This exercise looks for an ionisation energy of 6.646 eV, within 0.080 eV, among 14 films with (100) faces that contain selenium. Candidates are run one after the other with HSE06@PBE in GPAW 26.7.0. The crystal structures were relaxed with PBEsol before these calculations. The following table gives the band gap of the candidates, taken from earlier calculations.

| candidate | crystal structure | film | band gap (eV) |
|---|---|---|---|
| Pb6TeSe2S3(100) | C2/m | 19.2 Å | 0.6 |
| Pb2SeS(100) | P4/nmm | 6.4 Å | 0.9 |
| SnPb3Te2Se2(100) | C2/m | 21.6 Å | 0.5 |
| Hf3Se2O4(100) | – | 8 Å, Se at the surface | 1.7 |
| Mg3Se2S(100) | I-4m2 | 4.1 Å | 4.1 |
| MgCd2Se3(100) | I-4m2 | 6.4 Å | 2.6 |
| BiSbSe3(100) | Pnma | 17.4 Å | 1.4 |
| Zn5Te4Se(100) | I-4 | 4.7 Å | 2.8 |
| Zn3SeS2(100) | Imm2 | 9.6 Å | 3.4 |
| Y10Se2O13(100) | – | 11 Å, Se at the surface | 2.4 |
| Cd2HgSe2S(100) | Imm2 | 8.5 Å | 1.9 |
| LaBiSe2O(100) | P4/nmm | 8.2 Å | 1.5 |
| MgCdSe2(100) | Pmn2_1 | 8.5 Å | 2.9 |
| NaLiAl2Se4(100) | C222_1 | 9.1 Å | 2.0 |

Earlier results for films with (100) faces that contain selenium show that those with a larger band gap mostly have a higher ionisation energy. This guides the choice of the next candidate.

First we calculate NaLiAl2Se4(100): the ionisation energy is 5.282 eV.

The result falls short of the target. We pick a crystal with a larger band gap, Zn3SeS2(100) at 3.4 eV, and obtain 6.660 eV.

This crystal meets the target of 6.646 eV, and the search stops here.